Target band gap of Si3Ge (Fmm2): determination of the thickness of a hydrogen-capped film with (100) faces

The thickness of a hydrogen-capped film with (100) faces is sought at which Si3Ge (Fmm2) has a band gap of 0.76 eV within 0.04 eV. Each run is a PBEsol calculation in Quantum ESPRESSO 7.5. The accessible settings are limited to 5.8, 7.8, 9.7 and 11.7 Å.

First run: 5.8 Å, with 1.58 eV.

The first run used an extreme setting and gave a value that is too high, which leaves settings on one side only. The next is 7.8 Å, giving 1.21 eV.

Moving further in the same direction, a run at 11.7 Å gives 0.73 eV.

The target 0.76 eV is met within the tolerance, which ends the search after three runs.